### Finding a crystal with a given minimum direct gap among crystals that contain sodium

Which of 13 crystals that contain sodium has a minimum direct gap of 2.13 eV, within 0.10 eV? To find out, we calculate the minimum direct gap with PBE in VASP for one candidate after another.

Earlier calculations provide the formation energy for all candidates. They are collected here.

\begin{tabular}{lrr}
\hline
candidate & structure & formation energy (eV/atom) \\
\hline
Na2LaLuS4 & C2/m & -1.8363 \\
Na2AsH2Cl & Pm & -0.5768 \\
Na3SrYSe4 & P-43m & -1.2670 \\
Na2S & Pnma & -1.0339 \\
NaAu7O4 & C2/m & -0.1677 \\
Cs2Na2Sb2O5 & Cm & -1.4816 \\
NaLiNbSbS6 & R3 & -0.7131 \\
KNaZn2F6 & Fm-3m & -2.4875 \\
NaSbF4 & R-3m & -2.4274 \\
NaAu3Se2 & P-3m1 & -0.3058 \\
Na5Sb5P6H2 & Cm & -0.0717 \\
NaLiICl & R3m & -1.5365 \\
Na3NbSe4 & I-43m & -0.9650 \\
\hline
\end{tabular}

Earlier results for crystals that contain sodium show that those with a higher formation energy mostly have a smaller minimum direct gap. This guides the choice of the next candidate. The first candidate is NaLiICl, whose minimum direct gap comes out at 3.32 eV. The result lies above the target, so the search moves to a higher formation energy. NaLiNbSbS6, at -0.7131 eV/atom, gives 0.59 eV. A straight line through the two latest results meets the target at a formation energy of about -1.1776 eV/atom, so the next candidate is Na3SrYSe4, at -1.2670 eV/atom. It yields 2.56 eV. Drawing a straight line through the last two results, we expect the target near a formation energy of -1.1461 eV/atom. Na2S, with -1.0339 eV/atom, is the nearest remaining candidate and gives 2.15 eV. This crystal is the one the search was for. It took four runs to find it.